## Finding a crystal with a given effective hole mass among crystals of four elements

Which of 14 crystals of four elements has an effective hole mass of 1.849 mₑ, within 0.060 mₑ? To answer this, mBJ calculations are run in VASP 6.6.1 on one candidate after another. All structures entering these calculations had previously been relaxed with HSE06.

The following table collects the band gap of every candidate, taken from earlier calculations.

| candidate | structure | band gap (eV) |
|---|---|---|
| Mg3BeGe4P8 | C2 | 1.831 |
| Li8GeSnO8 | Amm2 | 5.282 |
| LuScNb2O8 | I-4m2 | 4.493 |
| Ca2HfTiO6 | P4/mmm | 2.770 |
| Be2Cd3Se4S | I-4m2 | 2.158 |
| MgZnC2N4 | P2/m | 3.644 |
| LiAl2AgTe4 | I-4 | 2.642 |
| Ti2SnPbO6 | I4mm | 1.739 |
| YSc2InN4 | P4mm | 1.373 |
| MgBe3Ge4P8 | C2 | 1.732 |
| Zn4CdSe3S2 | R3m | 2.704 |
| Al2CuAuS4 | I-4 | 1.892 |
| HfGeN2O | Cc | 5.026 |
| LuScTa2O8 | I-4m2 | 5.028 |

Earlier results for crystals of four elements indicate that a larger band gap mostly goes together with a larger effective hole mass. The choice of candidates was based on this.

For LiAl2AgTe4, the first candidate, the effective hole mass is 0.598 mₑ. The value falls short of the target, and the search therefore moves to a larger band gap. For HfGeN2O, with a band gap of 5.026 eV, the result is 3.464 mₑ. The last two results define a straight line that reaches the target at a band gap of about 3.683 eV. Of the candidates not yet calculated, MgZnC2N4 (3.644 eV) is closest, and its result is 1.160 mₑ. A linear estimate from the two most recent results places the target near a band gap of 4.057 eV. Among the crystals left, LuScNb2O8, with 4.493 eV, is closest and yields 1.843 mₑ. This crystal therefore meets the target of 1.849 mₑ, and no further candidates need to be examined.